For BaZrO3 (cubic perovskite), the shear strain between [110] and [001] is adjusted until the calculated band gap lies within 0.010 eV of 2.905 eV. All runs use PBEsol in PySCF. Before the calculations reported here, each structure was relaxed using r2SCAN. Runs can be performed at 0, +1.5, +3 and +4.5 %, and at no other setting.

The search begins at +4.5 %, where the value obtained is 2.819 eV. With +1.5 %, the next run gives 2.973 eV. This setting was chosen because the first run, made at the outermost available setting, gave a value below the target, which leaves settings on one side only. The linear estimate based on the last two runs is +2.8 %. At +3 %, the nearest setting available, the result is 2.898 eV. With this result the target of 2.905 eV is reached within the tolerance, and the search stops.